At which biaxial strain in the (001) plane does the volume per atom of Y2ScInN4 (I-4m2) come to 14.39 Å³, within 0.04 Å³? We answered this with PBE calculations in the unnamed plane-wave code. Only 0, +1.5, +3 and +4.5 % are available as settings for the runs.

At 0 %, the result is 13.59 Å³. The current result is too low. Because stretching a crystal usually gives it more volume, the search moved to +3 %, which gave 14.12 Å³. The linear estimate is +4.5 %. The nearest setting we can use is +4.5 %. It gives 14.41 Å³. The search stops here, since the result matches 14.39 Å³ within the tolerance.